**Searching crystals of space group I-42d for a given band gap**

Calculations with PBEsol in GPAW 26.7.0, done one candidate at a time, were used to find which of 10 crystals of space group I-42d has a band gap of 2.01 eV, within 0.10 eV. All calculations use structures relaxed previously with HSE06.

Known beforehand for each candidate is its mean atomic mass:

| candidate | mean atomic mass (u) |
|---|---|
| SiO2 | 20 |
| SiS2 | 31 |
| MgGeAs2 | 62 |
| GeO2 | 35 |
| BeGeN2 | 27 |
| AlAgSe2 | 73 |
| SnS2 | 61 |
| SnO2 | 50 |
| AlCuTe2 | 86 |
| MgGeSb2 | 85 |

Among crystals of space group I-42d, a higher mean atomic mass has mostly gone with a smaller band gap in earlier results, so the search uses that.

BeGeN2 first: 3.16 eV. Since the value is too high, a higher mean atomic mass is needed. SnO2, with 50 u, gives 2.69 eV. Linear estimate from the last two points: mean atomic mass about 83 u. Nearest candidate left: MgGeSb2 at 85 u. Result: 0.25 eV. Fitting a line through the last two results gives a mean atomic mass of roughly 60 u. Of the remaining crystals, SnS2 comes closest with 61 u, and gives 2.08 eV. This crystal meets the target within the tolerance. Total: four runs.